## Tuning the volume per atom of RhO2 (rutile) by strain along [110] under uniaxial stress

The question is: what strain along [110] under uniaxial stress brings the volume per atom of RhO2 (rutile) to 10.24 Å³, to within 0.01 Å³? The calculations use PBEsol in VASP. Runs can be done at 0, +0.75, +1.5 and +2.25 %, and at no other setting.

Run 1 is at +2.25 % and gives 10.38 Å³. The next run uses +0.75 % and gives 10.28 Å³. This choice follows from two facts: the value so far is too high, and stretching a crystal usually gives it more volume. The linear estimate from the last two runs is about +0.15 %. At 0 %, the nearest available setting, the result is 10.23 Å³. The value is close enough to the target of 10.24 Å³, so no further run is needed.